# The density of crystals of space group I4/mcm: looking for a target value

The question in this section is which of 11 crystals of space group I4/mcm has a density of 9.00 g/cm³, to within 0.20 g/cm³. The density was calculated one candidate at a time with PBEsol in GPAW 26.7.0.

The mean atomic mass was already available for all the candidates and is listed below.

| candidate | mean atomic mass (u) |
|---|---|
| Co2Ni | 59 |
| FeSn2 | 98 |
| GeS2 | 46 |
| K3ZnH5 | 21 |
| ZnPbTe2 | 132 |
| W2B | 126 |
| SrTiO3 | 37 |
| Na3SeO4F | 26 |
| SnS2 | 61 |
| Al2Ge | 42 |
| CaZrO3 | 36 |

Previous results indicate that, for crystals of space group I4/mcm, those with a higher mean atomic mass tend to have a higher density as well. I used this to select the candidates. The search started with CaZrO3, giving a density of 4.60 g/cm³. The result falls short of the target, so SnS2 was chosen for its higher mean atomic mass (61 u). It gives 4.68 g/cm³. Since the result is too low, I moved to FeSn2, whose mean atomic mass is higher at 98 u, and this gives 8.96 g/cm³. The result is within the tolerance of the target, which means this is the crystal being looked for. The search took three runs.